The task is to find, among 8 crystals that contain magnesium, a crystal with an effective electron mass of 0.388 mₑ, within 0.010 mₑ. The effective electron mass is computed for one candidate after another, using PBE in Quantum ESPRESSO. We already know the minimum direct gap for every candidate from earlier calculations. They are collected in the following table.

```
candidate,minimum direct gap (eV)
MgZrO3 (cubic perovskite),1.062
CsMgCl3 (P6_3/mmc),5.101
MgCO3 (Pnma),4.587
Mg2GeSnN4 (Pc),1.717
MgZnCl4 (Cmmm),3.288
Mg2Zn3Te4Se (R3m),0.618
MgCd2TeSe2 (P3m1),0.666
Mg2Zn2SeS3 (P3m1),1.761
```

Earlier results give us a guide for crystals that contain magnesium. The minimum direct gap and the effective electron mass mostly rise together in them. So a larger minimum direct gap points to a larger effective electron mass. A first calculation for MgCd2TeSe2 yields an effective electron mass of 0.087 mₑ. That value is too low. A larger minimum direct gap should help, so we try Mg2GeSnN4 (1.717 eV). The result is 0.196 mₑ. We draw a straight line through the last two results. It reaches the target near a minimum direct gap of 3.568 eV. The closest candidate left is MgZnCl4 (3.288 eV), which gives 0.384 mₑ. The tolerance is met. We have found the crystal after three runs.